## Screening crystals of three elements for a target effective hole mass

Which of 9 crystals of three elements has an effective hole mass of 1.054 mₑ, within 0.040 mₑ? We calculate the effective hole mass with PBEsol in GPAW, one candidate at a time. All calculations start from structures previously relaxed with PBE. For each candidate, the band gap is available from earlier calculations:

| candidate | structure | band gap (eV) |
|---|---|---|
| GeSiC2 | P-4m2 | 1.420 |
| NbSbTe5 | Pm | 0.536 |
| ScAlN2 | Cm | 2.804 |
| ScAlO3 | R3m | 3.921 |
| CeAg2As2 | P-3m1 | 0.404 |
| Ba2TeO | R-3m | 0.929 |
| BaLi2Se2 | I4/mmm | 1.602 |
| Ba2CaCl6 | I4/mmm | 4.456 |
| Zn3CdTe4 | P3m1 | 0.683 |

For crystals of three elements, earlier results suggest that the effective hole mass is mostly larger where the band gap is larger. We use this as a guide.

Ba2CaCl6 is the first candidate. Its result is 2.011 mₑ. The result is too high. Going to a smaller band gap leads us to BaLi2Se2 (band gap 1.602 eV), with a result of 0.557 mₑ. A linear estimate from the last two results places the target near a band gap of 2.578 eV. The nearest remaining candidate is ScAlN2 (2.804 eV), which yields 1.412 mₑ. After three runs, we stop the search without having found the crystal we were looking for. The rule we followed, together with the values obtained so far, places the wanted band gap between 1.602 eV and 2.804 eV. No candidate left on the list lies in that interval. The nearest value we obtained was 1.412 mₑ, for ScAlN2.